**Which of the crystals with the zinc-blende structure reaches the wanted minimum direct gap**

Among 14 crystals with the zinc-blende structure, the one with a minimum direct gap of 0.747 eV, within 0.100 eV, was sought by calculating one candidate after another with PBE in Quantum ESPRESSO. The geometries were taken from an earlier relaxation with PBEsol. The mean atomic mass, already known for each candidate, is listed in the following table.

| candidate | mean atomic mass (u) |
|---|---|
| AlAs | 50.95 |
| CdTe | 120.00 |
| AlN | 20.49 |
| GaN | 41.87 |
| SiC | 20.05 |
| GaP | 50.35 |
| ZnS | 48.72 |
| BeTe | 68.31 |
| CdS | 72.23 |
| AlP | 28.98 |
| HfC | 95.25 |
| BP | 20.89 |
| SiSn | 73.40 |
| GaAs | 72.32 |

Earlier results for crystals with the zinc-blende structure show that those with a higher mean atomic mass mostly have a smaller minimum direct gap, and this guided the choice of candidates.

The search begins with SiC, which gives a minimum direct gap of 4.553 eV.

To bring the value down, the search moves to a higher mean atomic mass and takes HfC (95.25 u), which gives 0.265 eV.

To raise the value, the search moves to a lower mean atomic mass and takes SiSn (73.40 u), which gives 0.687 eV.

This is the crystal that was sought, and the search ends here.